Among 10 crystals that contain hydrogen, we look for one with a shear modulus of 11 GPa within 1 GPa, calculating the shear modulus with MACE-MPA-0+D3(BJ) in MACE for one candidate at a time. Earlier calculations give the volume per atom of each candidate, as the following table lists.

```
candidate    structure  volume per atom (Å³)
AlHO2             Pmmn                 8.434
AgAsH4O4          P2/m                10.202
La2HSe2I          Pmm2                27.549
MgZnH4O4          P2/m                 8.097
NaTeHO4         P2_1/c                13.786
CaLiSnHO4         P2_1                12.567
Li2PdH4         I4/mmm                 8.960
Na2ScH4ClO4     P4/nmm                13.317
Na2InH4ClO4     P4/nmm                13.479
MgZnH4O4          C2/m                 8.081
```

Earlier results establish a rule that holds for crystals that contain hydrogen: as the volume per atom rises, the shear modulus mostly falls. This rule steers the search.

We calculate MgZnH4O4 (P2/m) first and obtain 28 GPa.

This is too high, so we turn to a crystal with a larger volume per atom: Na2InH4ClO4, with 13.479 Å³, which gives 11 GPa.

The result matches the target within the tolerance, which identifies this crystal as the one sought.